Which of 14 crystals that contain phosphorus has a density of 6.141 g/cm³, to within 0.100 g/cm³? The density is calculated for one candidate after another with PBEsol in VASP. The table gives the known mean atomic mass of every candidate.

| candidate | mean atomic mass (u) |
|---|---|
| CaCo2AsP (I4mm) | 52.8 |
| MoPN3 (Amm2) | 33.8 |
| B2PN (R-3m) | 16.7 |
| Mg3Ag2P2Se (P4/mmm) | 53.7 |
| GaIn3Sb2P2 (R3m) | 90.0 |
| LiZnPTeSe3 (P1) | 66.8 |
| Al2InAs2P (Imm2) | 58.3 |
| TaWMo3P5 (P3m1) | 80.8 |
| Al5SbP2N2 (R3m) | 34.7 |
| SnBiPS6 (R3) | 61.2 |
| Ba2Hf2P3Br3 (P-6m2) | 96.4 |
| AlGa2As2P (I-4m2) | 57.9 |
| In2CdSnAs3P (Cm) | 89.6 |
| FeNiP2Br2 (Pm) | 56.0 |

For crystals that contain phosphorus, earlier results indicate that density is mostly higher where mean atomic mass is higher. The search uses this to pick candidates.

The first candidate is AlGa2As2P, with a density of 4.395 g/cm³. Since the result is too low, In2CdSnAs3P is chosen next for its higher mean atomic mass of 89.6 u, and it gives 5.431 g/cm³. The value lies below the target. A candidate with a higher mean atomic mass is needed. Ba2Hf2P3Br3, at 96.4 u, gives 6.083 g/cm³. Here the result is within the tolerance around the target 6.141 g/cm³, so this is the crystal sought.